We look for the share of Te replaced by Se at which WTe2 (P6_3/mmc) has a lattice parameter c of 13.821 Å, within 0.050 Å, and run rev-vdW-DF2 calculations in VASP 6.6.1 to find it. Runs exist only at the following settings: 0, 25, 50, 75 and 100 %.

We start at 50 % and obtain 13.566 Å.

The value lies below the target. A single run cannot tell the direction, so we try 100 % next and obtain 13.095 Å.

A straight line through the two latest runs hits the target at roughly 23 %. At 25 %, the nearest available setting, the result is 13.856 Å.

That matches the target of 13.821 Å within the tolerance, and the search ends after three runs.